The aim was to find the share of In replaced by Mg for which LaInAg2 (Heusler) has a density of states near the Fermi level of 0.55 states/eV per atom, to a tolerance of 0.01 states/eV per atom. Calculations were carried out with PBE in the unnamed code. Runs are available at 0, 25, 50, 75 and 100 % and at no other settings.

The first calculation, at 75 %, gave 0.70 states/eV per atom. The value is too high, and one point alone does not indicate the direction of the trend. A second run at 100 % gave 0.74 states/eV per atom. This moved away from the target. We therefore turned to the opposite side and calculated at 50 %, obtaining 0.63 states/eV per atom. From a linear estimate through the last two runs, the target should be reached at roughly 14 %. At 25 %, the closest accessible setting, the value was 0.55 states/eV per atom. With this value inside the tolerance, the search was concluded.